## Determination of the biaxial strain in the (111) plane that yields a target density in LiCl (rock salt)

For LiCl (rock salt), the biaxial strain in the (111) plane is sought that yields a density of 2.08 g/cm³, with a tolerance of 0.01 g/cm³. Answers are obtained from PBEsol calculations carried out with Quantum ESPRESSO 7.5. The available runs are restricted to settings of 0, +1, +2 and +3 %.

A first calculation is made at 0 %, giving 2.17 g/cm³.

The value obtained so far is too high. Since stretching a crystal usually lowers its density, the next run used +1 %, which gave 2.14 g/cm³.

A linear estimate from the last two runs gives about +3.0 %. The nearest setting that can be used is +3 %, yielding 2.08 g/cm³.

With this result inside the tolerance, the search is complete after three runs in total.